We want the minimum direct gap of Ta2O5 (Cmmm) to come to 3.210 eV, give or take 0.010 eV, and we look for the strain along [100] under uniaxial stress that does this. Each run is an r2SCAN calculation in GPAW 26.7.0. The structures used here had already been relaxed with another method, PBE. We can only run the calculation at the following settings: -3, -1.5, 0, +1.5 and +3 %.

The first run, at +3 %, gives 3.138 eV. The first run used a setting at one end of the range, and its value came out too low. That leaves only settings on one side, so the next run uses +1.5 %, which gives 3.182 eV. Fitting a straight line through the last two results gives about +0.5 %. The next run is at 0 %, as close as we can get, and it gives 3.231 eV. The settings 0 % and +1.5 % are neighbours, and 3.210 eV lies between their results. Since neither is close enough, we report 0 % as the nearest, with 3.231 eV. A straight line between the two results would give 3.210 eV at about +0.6 %.

For reference, all of these runs are collected here in the order they were carried out.

```
strain (%)  minimum direct gap (eV)
3                             3.138
1.5                           3.182
0                             3.231
```